**Choosing the biaxial strain in the (001) plane that gives Ca2Sn3Pb3 (P-4m2) a target in-plane stress**

Here is a search problem. For Ca2Sn3Pb3 (P-4m2), at which biaxial strain in the (001) plane does the in-plane stress come to 0.39 GPa within 0.07 GPa? The runs use PBEsol in CP2K 2026.2. The available settings are limited to -1.5, -0.75, +0.75 and +1.5 %.

Our first try is at -1.5 %, and it comes out at -0.70 GPa.

So far the result is too low. Here it helps that more stretching needs more tensile stress. Following that, we move to +0.75 %, which gives 0.35 GPa.

The result falls within the tolerance, so the search is finished after two runs.